Out of 11 crystals of two elements, one is sought whose minimum direct gap equals 6.291 eV within 0.200 eV. The minimum direct gap is computed candidate by candidate with PBEsol+D3(BJ) in VASP.

The starting point is the volume per atom of each candidate, taken from earlier calculations. The table lists them.

```
candidate	volume per atom (Å³)
SnS2 (CdI2 type)	21.2
GeO2 (R32)	19.0
BeO (wurtzite)	6.8
SnO2 (R32)	25.4
BN (wurtzite)	5.8
La2O3 (P-3m1)	15.5
CdP2 (Pna2_1)	22.1
SiO2 (I-4)	15.5
BP (zinc blende)	11.3
CO2 (R32)	9.1
ZnS (wurtzite)	18.7
```

Earlier work on crystals of two elements links the volume per atom to the minimum direct gap inversely. Where the volume per atom is larger, the minimum direct gap mostly falls. This guides the selection.

1. The first candidate is BN. Its minimum direct gap comes out as 8.254 eV.
2. The target lies below this value. The next crystal should have a larger volume per atom, and BP, at 11.3 Å³, is chosen. Its result is 3.407 eV.
3. A linear estimate based on the two most recent results suggests a volume per atom of about 8.0 Å³. The nearest remaining crystal is CO2, whose volume per atom is 9.1 Å³. It gives 6.207 eV.

This is the crystal that was looked for. No further candidate needs to be examined.